# Reaching a set mean nearest-neighbour distance in ThSeO (P4/nmm) by varying the share of Se replaced by S

The question is which share of Se replaced by S gives ThSeO (P4/nmm) a mean nearest-neighbour distance of 2.6098 Å, to within 0.0030 Å. I answered it with PBEsol calculations in VASP. Runs are only available at 0, 25, 50, 75 and 100 %.

First run at 100 %, result 2.5663 Å. The value from the first run, at the edge of the available settings, is too low. That leaves one direction only, and 75 % gives 2.5803 Å. Drawing a straight line through the last two results gives about 22 %. At 25 %, the closest setting, the result is 2.6086 Å. That meets the target of 2.6098 Å within the tolerance, so no further runs are needed.